### Determination of the biaxial strain in the (001) plane at which SrTaNO2 (I4/mcm) attains a prescribed in-plane stress

For SrTaNO2 (I4/mcm), the biaxial strain in the (001) plane is sought at which the in-plane stress amounts to −8.94 GPa, with a tolerance of 0.80 GPa. Calculations with PET-MAD-S 1.6 in UPET 0.3.1 serve to find it. The settings open to calculation are restricted to -2.4, -1.2, +1.2 and +2.4 %.

The first run, at −1.2 %, gives −4.36 GPa.

Because the current result is too high and more stretching needs more tensile stress, the search proceeds to −2.4 %. The value found there is −9.14 GPa.

Since this falls within the tolerance, the search is complete, two runs having been made.

Interpolated between the runs, the setting for exactly −8.94 GPa is about −2.35 %.